Adjusting the biaxial strain in the (100) plane to set the density of Ti8N5 (P-4m2)

We sought the biaxial strain in the (100) plane at which the density of Ti8N5 (P-4m2) reaches 4.93 g/cm³, within 0.01 g/cm³, using PET-MAD-S 1.6 calculations in UPET. Runs can be carried out only at -1.5, -0.75, 0, +0.75 and +1.5 %, with no intermediate settings.

Starting at +0.75 %, we obtain 4.96 g/cm³. It is known that stretching a crystal usually lowers its density. As the value reached so far is too high, the search moves to the side this points to, where +1.5 % gives 4.91 g/cm³. Although the target of 4.93 g/cm³ falls between the results for +0.75 % and +1.5 %, which are neighbours among the available settings, neither lies within the tolerance. We therefore report +1.5 % as the closest setting, with 4.91 g/cm³. A straight line through the two results crosses the target at about +1.20 %.